For Ge2SiN4 (P2_1/m), we looked for the biaxial strain in the (001) plane at which the volume per atom was 12.390 Å³, give or take 0.040 Å³. We ran SevenNet-0 in SevenNet at one setting after another. We restricted ourselves to -3, -1.5, 0, +1.5 and +3 %, because no calculations could be carried out at any other setting.

We started at 0 % and got 11.944 Å³. At this point the value was too low. We knew that stretching a crystal usually gives it more volume, so we chose +1.5 % as the next setting, on the side that this pointed to. It gave 12.159 Å³. A linear estimate from the last two runs put the target near +3.1 %. We used +3 %, the closest setting we could take, and obtained 12.371 Å³. This met the target of 12.390 Å³ within the tolerance, so we stopped.